**Screening films that contain bismuth by minimum direct gap**

Here the search runs over crystals, not settings: 9 films that contain bismuth, each calculated in turn with r2SCAN in the unnamed code, until one has a minimum direct gap of 3.58 eV within 0.07 eV. Each candidate's mean nearest-neighbour distance is known from earlier calculations and is shown below.

| candidate | crystal structure | film | mean nearest-neighbour distance (Å) |
|---|---|---|---|
| BaSrBiCl(110) | P4/mmm | 6.6 Å | 3.252 |
| GaBiTeO6(11-20) | P312 | 10.4 Å | 1.936 |
| Sr2ZnBiP(010) | P2_1/m | 4.5 Å | 2.552 |
| SrBi2O6(11-20) | P-31m | 11.1 Å | 2.113 |
| NaBiO3(11-20) | R-3 | 8.4 Å | 2.109 |
| LaBiO4(001) | C2/c | 6.2 Å | 2.133 |
| InBiS2(010) | P2_1/m | 11.1 Å | 2.574 |
| SrBiClO2(100) | Cmcm | 5.7 Å | 2.368 |
| Bi2SeO6(110) | Ccce | 5.3 Å | 1.863 |

For films that contain bismuth, earlier results suggest that the minimum direct gap is mostly smaller when the mean nearest-neighbour distance is larger. We let this guide the search.

The first candidate is SrBi2O6(11-20), with a minimum direct gap of 1.32 eV.

The result is below the target, so we move to a smaller mean nearest-neighbour distance. The crystal Bi2SeO6(110), at 1.863 Å, gives 3.56 eV.

That matches 3.58 eV closely enough, and we have found our crystal.